### Finding the pressure that gives MgTe (wurtzite) a target minimum direct gap

Goal: a minimum direct gap of 3.32 eV for MgTe (wurtzite), within 0.02 eV, by varying the pressure. All runs use rSCAN in VASP. Each run must use one of the following settings: 0, 1, 2, 3 and 4 GPa.

A first run at 0 GPa yields 3.07 eV. The value from the first run, made at an end of the range, is too low. The settings left all lie on one side. The next run uses 1 GPa and yields 3.20 eV. The linear estimate from the last two runs is about 1.9 GPa. The next run uses the nearest available setting, 2 GPa, and gives 3.31 eV. This is within the tolerance, so the search ends.